The search covers 12 crystals that contain silicon. The goal is a minimum direct gap of 2.2 eV, within 0.1 eV. Each candidate is calculated in turn with r2SCAN+D3(BJ) in the unnamed plane-wave code. Earlier calculations provide the mean nearest-neighbour distance of every candidate. The table shows them.

```
candidate,structure,mean nearest-neighbour distance (Å)
SiF4,C2/c,1.56
SiGeO4,Cmmm,1.80
Na2La2Si3O10,I4/mmm,1.89
Al2Ga2SiO8,C2/m,1.77
SiSn3O8,Cmmm,1.90
Si3N4,P6_3/m,1.73
SiGeO4,I4_1/a,1.66
SiC,zinc blende,1.88
SiGeO4,P-6m2,1.63
SiO2,P6_322,1.61
ZnAl2SiO6,I4/m,1.78
Al2Si4O11,P-1,1.63
```

For crystals that contain silicon, earlier results link mean nearest-neighbour distance and minimum direct gap. A larger mean nearest-neighbour distance usually comes with a smaller minimum direct gap. The next candidate is chosen on this basis.

First comes SiGeO4 (P-6m2), with a minimum direct gap of 5.1 eV. The result lies above the target. Next is SiGeO4 (Cmmm), with a larger mean nearest-neighbour distance of 1.80 Å. It gives 4.2 eV. The value is too high. So the next pick is SiSn3O8, whose mean nearest-neighbour distance is larger, at 1.90 Å. It gives 2.2 eV. Its value meets the target of 2.2 eV. This is the crystal that was looked for.